Goal: among 9 point defects in crystals that contain mercury, find one with a change in volume per atom of 2.37 %, within 0.10 %. Change in volume per atom is calculated one candidate at a time with PET-OMat-S in UPET. For each candidate, distance to the site's neighbours is already known from earlier calculations:

```
candidate,crystal structure,defect,mean distance to neighbours (Å)
Zn5HgSe6,Pm,8.33% Cl,2.821
ZnCd2HgSe4,Cm,"Al-doped, cell of 32 atoms",2.463
Ag5HgSn2,Pm,20% Pb,3.329
CdHg4S5,Imm2,20% As,2.646
Zn2Cd2HgS5,R3m,"Te-doped, cell of 30 atoms",2.710
MgHg4S5,R3m,"Sb-doped, cell of 30 atoms",2.658
Zn5HgSe3S3,P3m1,"Sb-doped, cell of 36 atoms",2.670
ZnHgSeS,P3m1,"Cl-doped, cell of 36 atoms",2.831
MgHgSe2,R3m,"Br-doped, cell of 28 atoms",2.966
```

Guide for the selection: in earlier results for point defects in crystals that contain mercury, distances to the site's neighbours and changes in volume per atom mostly rise together.

First candidate: Zn5HgSe6 with 8.33% Cl. Change in volume per atom: 2.50 %. The result is above target, so Te-doped Zn2Cd2HgS5, with a smaller distance to the site's neighbours of 2.710 Å, is next. It gives 2.44 %. The result is close enough to 2.37 %, so this crystal is the one. Search finished.